For Si3Pb3N8 (P-6), we look for the share of Pb replaced by Hf that brings the mean nearest-neighbour distance to 1.8363 Å, to within 0.0010 Å, using PBE calculations in VASP. For this, the options are 0, 33.3, 66.7 and 100 %, with nothing outside that list.

The first run, at 33.3 %, gives 1.8536 Å.

This is too high, and the right direction is not yet known. At 66.7 %, the second run gives 1.8429 Å.

Using a straight line through the two latest runs, the estimate is about 87 %. The nearest setting available is 100 %. Result: 1.8365 Å.

Close enough to 1.8363 Å, so no further runs are needed.